Calculations with revTPSS in VASP are used to find out at which biaxial strain in the (001) plane the strain normal to the plane of LiAgSe (P4/nmm) equals 1.9 %, within 0.2 %. Only the following settings are available for runs: -2, -1, +1 and +2 %.

Starting at +1 %, we find -1.0 %.

Because a crystal that is stretched in a plane usually gets thinner across it, a result that is too low points toward -2 %. Running at -2 %, we obtain 1.9 %.

The value falls within the tolerance, so no further runs are needed. In all, the search took two runs.